We are looking for a minimum direct gap of 1.2 eV, within 0.1 eV, among 8 crystals of two elements. The minimum direct gap is calculated for one crystal at a time, with HSE03 in VASP 6.6.1. All crystal structures were first relaxed with PBEsol, and the calculations were then done on those structures.

The candidates and their known mean atomic mass are as follows.

\begin{tabular}{lr}
\hline
candidate & mean atomic mass (u) \\
\hline
BaS (zinc blende) & 85 \\
HgH2 (rutile) & 68 \\
Al2Te3 (R3) & 87 \\
RuSe2 (Pa-3) & 86 \\
Na3P (Fm-3m) & 25 \\
BaS (NiAs type) & 85 \\
HgS (zinc blende) & 116 \\
TiO2 (Pnma) & 27 \\
\hline
\end{tabular}

This trend holds for crystals of two elements in earlier results: a higher mean atomic mass mostly comes with a smaller minimum direct gap. It helps us decide which candidate to try.

1. As a first try we take BaS (NiAs type). The calculated minimum direct gap is 3.2 eV.
2. Since the result exceeds the target, the next candidate has a higher mean atomic mass. This is HgS (116 u), which gives 0.2 eV.
3. Since the result is too low, Al2Te3 comes next. Its mean atomic mass of 87 u is lower. The calculation gives 1.2 eV.

So this crystal is the one we were looking for.